At which biaxial strain in the (001) plane does the density of Cd4HgS5 (Imm2) come to 5.256 g/cm³, within 0.010 g/cm³? We answer this with calculations using Stillinger-Weber in LAMMPS 22 Jul 2025. The setup permits runs at 0, +1, +2 and +3 %. No intermediate or further settings enter the calculation.

We start at +2 % and obtain 5.281 g/cm³. So far the value is too high. We know that stretching a crystal usually lowers its density. The next run therefore uses +3 % and returns 5.223 g/cm³. The target of 5.256 g/cm³ lies between the results for the neighbouring settings +2 % and +3 %, but neither result falls within the tolerance. The closest is +2 % with 5.281 g/cm³. A straight line between the two results reaches the target at about +2.4 %.